The aim is to identify which of 12 films that contain phosphorus has a minimum direct gap of 1.916 eV within 0.050 eV. Candidates are calculated one after another with PBE in CP2K.

Earlier calculations provide the mean nearest-neighbour distance for each candidate. These values are collected below.

| candidate | crystal structure | film | mean nearest-neighbour distance (Å) |
|---|---|---|---|
| Al6AsP4N(100) | – | 8 Å, N at the surface | 2.20 |
| AlP(110) | zinc blende | 3.9 Å | 2.30 |
| Ga2AsP(11-20) | R3m | 3.9 Å | 2.35 |
| GaInAsP(11-20) | R3m | 4.1 Å | 2.42 |
| Ba3Zn6As4P2(101) | – | 12 Å, P at the surface | 2.64 |
| ZnSnAsP(11-20) | R3m | 4.1 Å | 2.45 |
| Al3AsP2(100) | – | 8 Å, As at the surface | 2.36 |
| Cd2PCl(11-20) | – | 9 Å, P at the surface | 2.52 |
| InP(10-10) | wurtzite | 14.4 Å | 2.56 |
| AlBPN(11-20) | P3m1 | 7.9 Å | 1.72 |
| Li4PCl(11-20) | R-3m | 8.4 Å | 2.39 |
| In2AsP(110) | – | 9 Å, P at the surface | 2.59 |

In earlier results for films that contain phosphorus, the minimum direct gap is mostly smaller when the mean nearest-neighbour distance is larger. The selection of candidates is based on this.

The calculation of Al3AsP2(100) is carried out first and gives 1.659 eV. A smaller mean nearest-neighbour distance is sought in the next candidate because the last result lies below the target. This leads to AlP(110), with 2.30 Å, which gives 2.490 eV. From the last two results, a linear estimate points to a mean nearest-neighbour distance of roughly 2.34 Å. Among those left, Ga2AsP(11-20) is closest with 2.35 Å. It returns 1.950 eV. The target is thereby met within the tolerance, and this crystal is taken as the one looked for.